I search for the biaxial strain in the (001) plane at which the minimum direct gap of SiO2 (C222_1) comes to 7.209 eV, accepting a deviation of 0.008 eV. Each run is an HSE06@PBE calculation in GPAW. I did not relax the structures again, as this had been done beforehand with PBE. The settings available to me are -2, -1, 0, +1 and +2 %, and nothing in between.

The first run, at 0 %, gives 7.293 eV. Too high. I need a second run to see which way to move, and at -2 % I obtain 7.378 eV. From the last two points, a straight line gives roughly +2.0 %. The closest setting I can use is +2 %, and it gives 7.210 eV. With this I have met the target of 7.209 eV after three runs.